The search covers 8 crystals of four elements, with the aim of finding a minimum direct gap of 1.32 eV (tolerance 0.10 eV). Candidates were calculated one after another with revPBE+D3(BJ) in CP2K 2026.2. Prior to these calculations, the crystal structures were relaxed with PBEsol.

Each candidate is listed below with its mean atomic mass, which was available before the search.

```
candidate,structure,mean atomic mass (u)
AlIn2Cu3O6,C2/m,45.3
La2AlGaO6,I4/m,47.1
La4InCuO8,C2/m,61.6
InGaZnO4,R3m,44.8
Sr3MgHF7,Amm2,35.1
La4GaCuO8,C2/m,58.4
Al4GaAs4P,R3m,50.8
Na2Cu2TeO6,C2/m,36.1
```

The choice of candidates relied on earlier results for crystals of four elements, in which the minimum direct gap is mostly smaller where the mean atomic mass is higher.

Starting with La2AlGaO6, the minimum direct gap comes out as 3.65 eV.

Since the value exceeds the target, La4InCuO8 was taken next because of its higher mean atomic mass of 61.6 u. The result is 0.29 eV.

Linear estimate: a mean atomic mass of about 57.2 u. Nearest remaining candidate: La4GaCuO8, with 58.4 u. Result: 0.50 eV.

Too low. Moving to a lower mean atomic mass, the next candidate is Al4GaAs4P (50.8 u), which yields 1.36 eV.

This crystal is the one sought, and the search ends after four runs.